I wanted to find the pressure at which the lattice parameter a of SiC (P6_3mc) reaches 3.0587 Å, within 0.0010 Å, using r2SCAN calculations in VASP 6.6.1. The available settings are limited to 0, 2, 4 and 6 GPa, and I have no runs at any other value.

At 6 GPa, the first result was 3.0506 Å. The last value was too low. Because pressure usually shortens the lattice parameters, I chose 2 GPa for the next run, and it gave 3.0672 Å. A straight line through the last two runs reaches the target at about 4.0 GPa. The nearest available setting is 4 GPa, which gave 3.0587 Å. The result lies within the tolerance of the target, so no further runs are needed.